**Matching a target formation energy among crystals that contain cadmium**

Using PBEsol in the unnamed code, we calculate the formation energy of 8 crystals that contain cadmium one after another until one reaches -1.4296 eV/atom within 0.0500 eV/atom. Earlier calculations report the mean nearest-neighbour distance of all candidates, and the table below summarises these values.

```
candidate,structure,mean nearest-neighbour distance (Å)
AlGa2Cd3Bi3Te3,Cm,2.7236
MgZnCd2TeSe3,P1,2.5335
Mg5CdSe6,Cm,2.5739
MgZnCd2O4,Amm2,2.0293
CdHg2SeS2,Cmc2_1,2.5480
CdHgTeS,R3m,2.5980
Y3Ti5CdSi6,P31m,2.6012
CdPtTeSe,P4/mmm,2.7642
```

The choice follows a trend from earlier results for crystals that contain cadmium: those with a larger mean nearest-neighbour distance mostly show a higher formation energy.

1. We start with CdPtTeSe, whose formation energy comes out at -0.1894 eV/atom.
2. This is too high, so we turn to a crystal with a smaller mean nearest-neighbour distance: MgZnCd2O4, with 2.0293 Å, gives -1.5121 eV/atom.
3. Being below the target, this points to a crystal with a larger mean nearest-neighbour distance, and MgZnCd2TeSe3, at 2.5335 Å, yields -0.6761 eV/atom.

Search terminated without result. From the results so far and the search rule, the sought crystal should have a mean nearest-neighbour distance between 2.0293 Å and 2.5335 Å. None of the untried candidates falls in this interval. Closest value obtained: -1.5121 eV/atom, for MgZnCd2O4.